## Setting the in-plane stress of Ni4Si3Ge (Pm) by biaxial strain in the (001) plane

For Ni4Si3Ge (Pm), the biaxial strain in the (001) plane is varied until the in-plane stress equals −4.0 GPa within 0.4 GPa. Each run is a MACE-MPA-0 calculation in MACE. The set of permitted settings is -1.6, -0.8, +0.8 and +1.6 %. Runs outside this set are not possible.

The search starts at −0.8 %, which gives −1.9 GPa.
Value so far: too high. Known behaviour: more stretching needs more tensile stress. Next setting: −1.6 %, result −4.0 GPa.
This satisfies the tolerance, so no further runs are needed. Total: two runs.